Using VASP with PBEsol, we screen 13 crystals of space group I4_1/amd one by one for a density of 11.14 g/cm³ within 0.40 g/cm³.

The mean atomic mass, already known, is listed for each candidate:

| candidate | mean atomic mass (u) |
|---|---|
| In | 114.82 |
| Zn | 65.38 |
| Pb | 207.20 |
| PbH2 | 69.74 |
| Mg | 24.30 |
| Sc | 44.96 |
| MgH2 | 8.77 |
| SnO2 | 50.24 |
| P | 30.97 |
| Ga | 69.72 |
| Zr | 91.22 |
| Tl | 204.38 |
| Se | 78.97 |

Among crystals of space group I4_1/amd, a higher mean atomic mass has mostly gone with a higher density in earlier results, and this guides the search.

The calculation begins with Sc and yields 3.17 g/cm³. Since the value lies below the target, we turn to Pb, whose mean atomic mass is higher at 207.20 u. It gives 11.04 g/cm³. This crystal meets the target of 11.14 g/cm³, ending the search after two runs.